Among 8 crystals that contain tin, one with a density of 5.5 g/cm³ to within 0.2 g/cm³ is sought. Candidates are calculated one after another, using r2SCAN in GPAW 26.7.0.

The table below gives the known mean atomic mass of every candidate.

| candidate | structure | mean atomic mass (u) |
|---|---|---|
| SiGe2Sn | R3m | 73 |
| Ge2Sn6Te2Se5S | Pm | 96 |
| MgSnSb2 | R3m | 97 |
| CuAgSn | I4mm | 97 |
| Cs2SnPCl | P-6m2 | 90 |
| LiAuSn | P6_3/mmc | 108 |
| Cs2SnBr2Cl4 | I4/mmm | 76 |
| Ge11Sn5 | Pm | 87 |

Earlier results show that for crystals that contain tin the density is mostly higher when the mean atomic mass is higher. The choice of candidates follows this trend.

Starting with Cs2SnBr2Cl4, the calculated density is 3.8 g/cm³. As the result lies below the target, Ge11Sn5 is chosen next for its higher mean atomic mass of 87 u. It yields 5.4 g/cm³. The value is within the tolerance of the target, so this is the crystal that was looked for, and two runs were needed.